Target: an elastic constant C33 of 396.8 GPa for HfCo2Si2 (I4/mmm), within 2.0 GPa. I vary the pressure and calculate with PBEsol, using VASP 6.6.1. Runs are possible at 0, 2, 4 and 6 GPa only.

Starting point 0 GPa. Result: 356.6 GPa.

I started at one end of the available settings and the value was too low. Every remaining setting lies on one side. With 4 GPa the value is 383.0 GPa.

A linear estimate gives about 6.1 GPa. I take 6 GPa, the nearest setting, and get 395.8 GPa.

That meets the target of 396.8 GPa, and I end the search.